Calculations with PBE in SIESTA are used to find the thickness of a film with (11-20) faces for which CaGa2 (P6/mmm) attains a work function of 3.09 eV, to within 0.03 eV. The settings considered here are restricted to 4.3, 6.5, 8.6 and 10.8 Å.

The first run, at 6.5 Å, yields 3.59 eV. As the value lies above the target and one run alone does not indicate the trend, 10.8 Å is tried next, giving 3.69 eV. The direction of the previous step was incorrect. At 4.3 Å, on the other side, 3.09 eV is obtained. This lies within the tolerance, and the search was concluded after three runs.